For NaMgAs (P4/nmm), the strain along [001] under uniaxial stress is sought at which a mean nearest-neighbour distance of 2.754 Å is obtained, with a tolerance of 0.002 Å. All runs were carried out with PET-MAD-S 1.6 in UPET 0.3.1. Only the settings -1.5, -0.75, 0, +0.75 and +1.5 % could be sampled in the runs.

Starting at 0 %, the calculation yields 2.770 Å. The last value was found to be too high. This points to the side of -1.5 %, because stretching a crystal usually moves its atoms apart, and a value of 2.751 Å was obtained with that setting. As the results at -1.5 % and 0 % lie on opposite sides of the target, -0.75 % is tried next, yielding 2.760 Å. Neither -1.5 % nor -0.75 % gives a result within the tolerance of the target, although these neighbouring settings bracket 2.754 Å. The closest result is that of -1.5 %, 2.751 Å. By linear interpolation, the target would be reached at about -1.25 %.